### Searching among crystals of two elements for a chosen effective hole mass

Which of 10 crystals of two elements has an effective hole mass of 0.51 mₑ, within 0.09 mₑ? Calculations with mBJ in VASP are run for one candidate at a time. The atomic positions and cell shapes had been optimised with PBE in advance.

The table below lists the minimum direct gap for each candidate. These values come from earlier calculations.

```
candidate,minimum direct gap (eV)
GeSe (R3m),0.668
GaP (R-3m),1.815
AlSb (zinc blende),1.959
GaSb (zinc blende),0.511
GaN (zinc blende),2.705
Si3Ge (P3),1.349
Al2O3 (R-3),7.518
Al2O3 (C2/m),6.588
AlN (wurtzite),5.209
Si3C (P3),1.561
```

In crystals of two elements, the effective hole mass has mostly increased with the minimum direct gap in earlier results. The search relies on this tendency when choosing candidates.

For the first candidate, GaSb, the effective hole mass is 0.08 mₑ.

The value falls short of the target, so the search moves to a larger minimum direct gap. The next candidate, Si3Ge, has 1.349 eV. It yields 0.26 mₑ.

The last two results define a straight line that meets the target at a minimum direct gap near 2.513 eV. The candidate GaN, with 2.705 eV, comes closest. The calculation gives 0.48 mₑ.

This crystal is therefore the one sought, and the search ends.